The question is which of 11 crystals of space group P4/mmm has a density of 6.2 g/cm³, within 0.2 g/cm³. We calculate the density one candidate at a time, with PBE in the unnamed code. For every candidate we already have the mean atomic mass, and the table gives it.

```
candidate  mean atomic mass (u)
MgZrH4                    19.93
Ca2Al2O                   30.02
AlCo                      42.96
LiF                       12.97
Zn2BeO3                   31.29
TiB2                      23.16
LaTaTl3                  186.60
La3N2                     88.95
MoTe5                    122.33
SiBBr                     39.60
GaAs5                     74.06
```

We are guided by earlier results for crystals of space group P4/mmm, in which those with a higher mean atomic mass mostly show a higher density.

For SiBBr, the first candidate, the density is 3.6 g/cm³.

We are below the target, so we move to a higher mean atomic mass and take La3N2 (88.95 u). The result is 5.3 g/cm³.

Treating the last two results as lying on a straight line, we expect the target near a mean atomic mass of 115.08 u. We take MoTe5, whose mean atomic mass of 122.33 u is closest, and get 6.2 g/cm³.

The search is complete after three runs, since this crystal meets the requirement.